### Finding the thickness of a film with (11-20) faces that sets the surface energy of W2CO (P3m1)

This search determines the thickness of a film with (11-20) faces that brings the surface energy of W2CO (P3m1) to 1.690 J/m² (tolerance 0.050 J/m²). Each run is a PBEsol calculation in VASP 6.6.1. Runs are available only at 4.4, 5.9, 7.3 and 8.8 Å.

The search starts at 8.8 Å, where the value is 0.646 J/m². With the first run at an end of the range and its result too low, the remaining candidates lie on one side. 7.3 Å is run next and gives 1.015 J/m². The step helped but did not suffice. At 5.9 Å, further along, the result is 1.294 J/m². The change was in the right direction but too small. Going further, to 4.4 Å, gives 1.708 J/m². This is within the tolerance, and the search ends.